We seek the biaxial strain in the (0001) plane for which the calculated density of Y2C (R-3m) equals 4.443 g/cm³ within 0.020 g/cm³. All runs use PBEsol in VASP 6.6.1. Runs can be carried out at 0, +1.5, +3 and +4.5 %, and at no other setting.

Starting at 0 %, the calculation gives 4.716 g/cm³.

So far the value is too high. It is known that stretching a crystal usually lowers its density. The search therefore moves to +1.5 %, with the result 4.606 g/cm³.

Since the last step did not go far enough, the search proceeds to +3 %, where the result is 4.502 g/cm³.

A straight line through the last two points puts the target near +3.9 %. We run at +4.5 %, the nearest available setting, and obtain 4.406 g/cm³.

The search ends without a match. Between the neighbouring settings +3 % and +4.5 % the result passes the target of 4.443 g/cm³, yet both results lie outside the tolerance. +4.5 % comes closest, at 4.406 g/cm³. Linear interpolation puts the target at about +3.9 %.

The table below lists all runs described above, in the order in which they were made.

| strain (%) | density (g/cm³) |
|---|---|
| 0 | 4.716 |
| 1.5 | 4.606 |
| 3 | 4.502 |
| 4.5 | 4.406 |